### The effective hole mass of crystals that contain thallium: a search for a target value

Our goal is an effective hole mass of 0.4 mₑ, within 0.1 mₑ, and the candidates are 13 crystals that contain thallium. Each is calculated separately with PBE using Quantum ESPRESSO.

Before the search begins, it helps to recall the minimum direct gap of each candidate, which earlier calculations have already provided. These values are given in the following table.

```
candidate          structure  minimum direct gap (eV)
NaTlI2                P4/mmm                     2.49
LiTlF4                  R-3m                     2.86
AlGa2TlP4                 Pm                     0.69
TlCl             zinc blende                     3.34
Tl2BrCl                 P4mm                     2.05
TlPbI3      cubic perovskite                     1.42
CsTlBr2                P-3m1                     3.28
TlI              zinc blende                     2.82
Tl3SbTe3                 R3m                     0.64
NbTl3Se4               I-43m                     2.11
Tl2SnPbI6               P4/m                     1.10
RbTlF4                P4/mbm                     2.74
TiTl2CdTe4             I-42m                     1.07
```

For crystals that contain thallium, earlier results suggest that the minimum direct gap and the effective hole mass tend to rise together: a larger minimum direct gap mostly comes with a larger effective hole mass. This guides the choice of candidates.

Taking TlCl first, we obtain 1.7 mₑ. Because the last value is too high, the next candidate should have a smaller minimum direct gap. NbTl3Se4, at 2.11 eV, is chosen and yields 0.7 mₑ. If the last two results are joined by a straight line, the target falls at a minimum direct gap of about 1.74 eV. The nearest candidate still available is Tl2BrCl, at 2.05 eV, with a result of 0.5 mₑ. With that, the search is over, since this crystal matches the target within the tolerance after three runs.